The task is to find the biaxial strain in the (0001) plane for which the volume per atom of Zn3CdO4 (R3m) equals 13.149 Å³, allowing 0.020 Å³. Runs are done with MACE-MPA-0+D3(BJ) in MACE. We are restricted to -1.5, -0.75, 0, +0.75 and +1.5 %. Any other setting cannot be run.

At -0.75 % the result is 13.034 Å³. The result is too low, and stretching a crystal usually gives it more volume. Moved to +0.75 % accordingly, which gives 13.264 Å³. The last two runs, joined by a straight line, meet the target at roughly 0.00 %. Using 0 %, the nearest available, gives 13.148 Å³. Inside the tolerance, so search finished. Total: three runs.